### Screening sheets that contain sulfur for a given density of states near the Fermi level

Using LDA in SIESTA 5.4.2, the density of states near the Fermi level is calculated for candidates from a set of 11 sheets that contain sulfur, one after another, until one reaches 0.638 states/eV per atom within 0.020 states/eV per atom. From earlier calculations, the mean nearest-neighbour distance is known for every candidate. The values are shown below.

| candidate | form | mean nearest-neighbour distance (Å) |
|---|---|---|
| V2TeSeS2 | single layer | 2.40 |
| HfVS4 | single layer | 2.39 |
| HfTaSn2S8 | single layer | 2.50 |
| Ta2SnS6 | single layer | 2.48 |
| HfSnSe2S2 | single layer | 2.56 |
| GaAuSeS | single layer | 2.42 |
| TaSnS4 | single layer | 2.47 |
| TiSnSe2S2 | 2 layers | 2.50 |
| VS2 | 3 layers | 2.31 |
| TiSnSe3S | single layer | 2.52 |
| TaPtSeS3 | single layer | 2.41 |

Among sheets that contain sulfur, a larger mean nearest-neighbour distance has mostly gone with a lower density of states near the Fermi level in earlier results, and the search makes use of this. For the first candidate, TaSnS4, the calculated density of states near the Fermi level is 0.413 states/eV per atom. Because the last result is too low, the search moves to a crystal with a smaller mean nearest-neighbour distance, namely TaPtSeS3 (2.41 Å). The result is 0.632 states/eV per atom. This is close enough to the target of 0.638 states/eV per atom, and the search among the crystals ends here.